We want to find the strain along [110] under uniaxial stress that brings the volume per atom of CsPbBr3 (cubic perovskite) to 41.59 Å³, give or take 0.03 Å³, using r2SCAN in VASP. Runs can be done at -3, -1.5, 0, +1.5 and +3 %, but not at any setting in between or beyond.

Our starting point is 0 %, which gives 41.77 Å³. The current result is too high. Given that stretching a crystal usually gives it more volume, the setting -3 % is the sensible next step, and it yields 41.43 Å³. From a straight line through the two latest results, the target should be reached at about -1.6 %. Running at -1.5 %, the nearest option, gives 41.60 Å³. That meets the target: at -1.5 % the result is 41.60 Å³, after three runs in total.